Finding the share of Se replaced by P that gives Mg3ZnCd2Se6 (Cm) a chosen lattice parameter c

For Mg3ZnCd2Se6 (Cm) we are looking for the share of Se replaced by P that gives a lattice parameter c of 10.13 Å, with a tolerance of 0.01 Å. The calculations use PBEsol in Quantum ESPRESSO. Keep in mind that runs are possible only at 0, 5.56, 8.33 and 16.67 %, and at no other setting.

A first run at 5.56 % gives 10.03 Å.

That is too low, and from one run we can't tell which way to go. So we try 8.33 % as well, which gives 10.10 Å.

That step went the right way but not far enough, so we go on to 16.67 %. It gives 10.13 Å.

That is within the tolerance, and the search stops after three runs.

The table below lists every run from this section, in the order we ran them.

```
share replaced (%)  c (Å)
5.56                10.03
8.33                10.10
16.67               10.13
```